To find a crystal with an estimated Vickers hardness of 3.49 GPa, within 0.10 GPa, candidates from a set of 9 crystals that contain antimony are calculated one by one. The calculations use PET-OMat-S in UPET. Previous calculations provide the bulk modulus of each candidate. They are summarised in the table below.

| candidate | structure | bulk modulus (GPa) |
|---|---|---|
| AlGa3SbAs3 | Pm | 55 |
| Al2InB3SbAs5 | Cm | 75 |
| Ga3InSbAs3 | Pmm2 | 51 |
| Al2SbAs | C222 | 57 |
| Ga4SbAs2P | Cm | 57 |
| Ga6Sb3AsP2 | P31m | 54 |
| GaB3Sb2AsP | Pm | 92 |
| In4SbAsP2 | P-42m | 48 |
| In5SbAs3P | R3m | 46 |

Within crystals that contain antimony, previous results show a link between the two properties: a higher bulk modulus mostly means a higher estimated Vickers hardness. The next candidate is chosen with this in mind.

For the first candidate, GaB3Sb2AsP, the calculation gives 9.34 GPa. Too high, so the next choice is In4SbAsP2, whose bulk modulus is lower (48 GPa). The result is 3.95 GPa. To bring the result down, the search picks a crystal with a lower bulk modulus: In5SbAs3P (46 GPa). It gives 3.55 GPa. This crystal meets the target of 3.49 GPa, which ends the search.